The aim is to find which of 11 crystals of space group Cmcm has a mean nearest-neighbour distance of 2.152 Å, within 0.050 Å. The mean nearest-neighbour distance is calculated with PET-MAD-S 1.6+D3(BJ) in UPET, one candidate at a time. For all candidates, the mean atomic mass is known beforehand:

| candidate | mean atomic mass (u) |
|---|---|
| K2AgP | 54 |
| CuC2N3 | 22 |
| RbHO | 34 |
| MgCl2 | 32 |
| Ta2NiS5 | 73 |
| RbBF4 | 29 |
| ZrTe5 | 122 |
| KAuO2 | 67 |
| Al2SiO5 | 20 |
| AgBiCl2O | 81 |
| AgBF4 | 32 |

Earlier results for crystals of space group Cmcm show that those with a higher mean atomic mass mostly have a larger mean nearest-neighbour distance, which guides the choice.

We start with Al2SiO5, which gives 1.771 Å. Since the value falls short of the target, RbHO follows, with a higher mean atomic mass (34 u) and a result of 1.552 Å. RbHO takes the result further from the target, contrary to expectation from its mean atomic mass. Other factors matter, and the search continues. To raise the result, KAuO2 is chosen for its higher mean atomic mass of 67 u. It gives 2.165 Å. This lies within tolerance, so this crystal is the one sought.